# Search among films with (111) faces for a target surface energy

The target is a surface energy of 0.337 J/m², within 0.070 J/m². The candidates are 11 films with (111) faces. Each run uses PBEsol in GPAW on one candidate. The table shows the mean nearest-neighbour distance for each candidate. These values were obtained in earlier calculations.

| candidate | crystal structure | film | mean nearest-neighbour distance (Å) |
|---|---|---|---|
| Sc3In(111) | Cu3Au type | 5.2 Å | 3.084 |
| YGa3(111) | Cu3Au type | 14.6 Å | 2.906 |
| LaB6(111) | Pm-3m | 7.2 Å | 1.827 |
| Mn3Ge(111) | Cu3Au type | 6.2 Å | 2.478 |
| In2Au(111) | antifluorite | 11.3 Å | 2.831 |
| TaCo3(111) | Cu3Au type | 4.1 Å | 2.430 |
| SrCl2(111) | fluorite | 4.0 Å | 3.020 |
| Nb3Sn(111) | Cu3Au type | 7.2 Å | 2.864 |
| Pt(111) | fcc | 9.0 Å | 2.761 |
| Sn(111) | fcc | 13.7 Å | 3.223 |
| GaFe3(111) | Cu3Au type | 4.2 Å | 2.430 |

Among films with (111) faces, a larger mean nearest-neighbour distance mostly goes with a lower surface energy. The search uses this to pick candidates. The first candidate is GaFe3(111). Its surface energy comes out as 2.141 J/m². This is above the target. The next crystal is Sn(111), whose mean nearest-neighbour distance of 3.223 Å is larger. It gives 0.383 J/m². This value is close enough to the target. No further crystal is checked.